Using SevenNet-0 in SevenNet, we calculate the elastic constant C44 of 11 crystals that contain phosphorus one at a time until we find one that reaches 30.39 GPa within 2.00 GPa. The following table summarises the volume per atom for all candidates, as obtained in earlier calculations.

| candidate | volume per atom (Å³) |
|---|---|
| GaIn2As2P (I-4m2) | 26.4 |
| ZnAgPO4 (I-4) | 14.3 |
| In2PTe (R-3m) | 26.0 |
| Zr4Hf2P5C (P3m1) | 17.4 |
| Ga2In3P5 (R3m) | 24.2 |
| AlP (zinc blende) | 20.8 |
| CdSiP2 (I-42d) | 21.7 |
| Hf2PC (P-3m1) | 15.3 |
| Co2P (antifluorite) | 11.5 |
| Al2AsP (R3m) | 22.1 |
| Mo4BP2C (P-3m1) | 12.9 |

Since earlier results for crystals that contain phosphorus mostly pair a larger volume per atom with a lower elastic constant C44, we can use the volume per atom to steer the search among these candidates.

The first candidate is Co2P, and the calculation gives an elastic constant C44 of 53.77 GPa.

Since the result is too high, Hf2PC comes next. Its volume per atom of 15.3 Å³ is larger. The calculation gives 80.83 GPa.

Contrary to the rule of thumb, Hf2PC took us further from the target, which shows that the volume per atom does not decide everything. The search goes on. As the last result is too high, we pick Ga2In3P5, whose volume per atom of 24.2 Å³ is larger, and find 24.49 GPa.

By a linear estimate from the last two results, the target should lie at a volume per atom of about 23.3 Å³. The candidate left that comes nearest is Al2AsP, with 22.1 Å³, and its result is 31.64 GPa.

With this result inside the tolerance, we have found the crystal we were looking for.